Runs with LDA in VASP 6.6.1 were used to locate the pressure at which the lattice parameter c of ZrHfAl4C5 (R3m) equals 40.190 Å to within 0.020 Å. Runs are restricted to the following settings: 0, 1.5, 3, 4.5 and 6 GPa.

At 0 GPa, the first calculation gives 40.502 Å. So far the value is too high. The next setting follows from the fact that pressure usually shortens the lattice parameters, which points to 3 GPa. Its result is 40.290 Å. A linear estimate from the last two points puts the target near 4.4 GPa. The closest setting that can be run is 4.5 GPa, and it gives 40.188 Å. That is within the tolerance, so the search stops here.